Sought: the pressure that gives Sb (Pm-3m) a density of 7.055 g/cm³, within 0.008 g/cm³. All runs were made with PBEsol in SIESTA. No settings other than 0, 0.5, 1 and 1.5 GPa were considered in the calculations.

The search is started at 0 GPa, where 6.902 g/cm³ is obtained.

The next run used 0.5 GPa, which gave 6.953 g/cm³. This setting was chosen on the side indicated by physics, since pressure raises the density and the preceding value was too low.

A linear estimate through the last two results gives about 1.50 GPa. The closest available setting, 1.5 GPa, is used next and yields 7.060 g/cm³.

The target 7.055 g/cm³ is thereby reached within the tolerance, and no further runs were made.